### The lattice parameter b of Si3GeSnC3 (Pm) as a function of pressure

A series of LDA calculations in VASP 6.6.1 was undertaken to establish the pressure at which the lattice parameter b of Si3GeSnC3 (Pm) lies within 0.01 Å of 3.25 Å. It should be noted that results can be obtained only at 0, 2.5, 5, 7.5 and 10 GPa.

The initial run was made at 10 GPa and produced 3.23 Å.

It is established that pressure usually shortens the lattice parameters. Given that the value so far is too low, the next setting to examine is 5 GPa, and its result is 3.27 Å.

A straight line through the last two runs reaches the target at about 7.5 GPa. The nearest available setting is 7.5 GPa, which gave 3.25 Å.

This value agrees with the target of 3.25 Å within the tolerance, and the search ends here.